Screening crystals that contain germanium for a wanted band gap

Goal: a band gap of 4.351 eV ± 0.200 eV among 15 crystals that contain germanium. Candidates are calculated one by one (r2SCAN, the unnamed code). Structures: relaxed with PBEsol before these calculations. Each candidate's mean atomic mass is known beforehand and given below.

```
candidate     structure  mean atomic mass (u)
SiGeSn             P3m1                  73.1
SiGe3O8              C2                  31.2
ZrHfGe2O8            Cm                  45.2
Mg3SiGe2P3N3       P31m                  31.8
NiPdSiGe         Pmn2_1                  66.5
TiPd6Si3Ge3       P-6m2                  76.0
HfZn2Ge          P4/mmm                  95.5
Si3Ge                Cm                  39.2
LuScSiGeO7           P1                  39.3
Li2CdGeS4        Pmn2_1                  40.9
ZrHfGe2O6          Pmm2                  51.1
Ge2SnTe3             Cm                 107.8
HfSi3Ge2N8           Pm                  37.1
MnReGe2            P2_1                  96.6
Ge5Sn7               Cm                  99.5
```

In earlier results for crystals that contain germanium, mean atomic masses and band gaps mostly move in opposite directions, a higher mean atomic mass going with a smaller band gap. This guides the choice.

Si3Ge comes first and yields 0.666 eV. Below the target, so a lower mean atomic mass is needed: SiGe3O8, at 31.2 u, gives 4.453 eV. The result meets 4.351 eV within the tolerance, and this crystal is the one looked for.